The search asks which of 8 crystals that contain iodine has a density of 5.08 g/cm³, within 0.03 g/cm³. The density is calculated with rev-vdW-DF2 in Quantum ESPRESSO, one candidate at a time. Each candidate's mean atomic mass was already known, and these values are collected below.

```
candidate    structure  mean atomic mass (u)
GePbI2Cl2         R-3m                 100.8
HgI        zinc blende                 163.7
Ge2IN           Pmn2_1                  71.5
WSbI             P-6m2                 144.2
Ge2SbS2I3         Cmcm                  89.0
HI              Cmc2_1                  64.0
CdSnI4            C2/m                 123.1
CdPbI4            P2/m                 137.9
```

Earlier results for crystals that contain iodine show that those with a higher mean atomic mass mostly have a higher density, and this guided the choice of candidates.

For HI, the first crystal tried, the result is 3.73 g/cm³.

The value falls short, so Ge2SbS2I3 is calculated next, as its mean atomic mass of 89.0 u is higher. This gives 5.25 g/cm³.

To bring the value down, the search turns to Ge2IN, which has a lower mean atomic mass of 71.5 u. Its result is 5.10 g/cm³.

This crystal is the one that was looked for, and the search stopped here.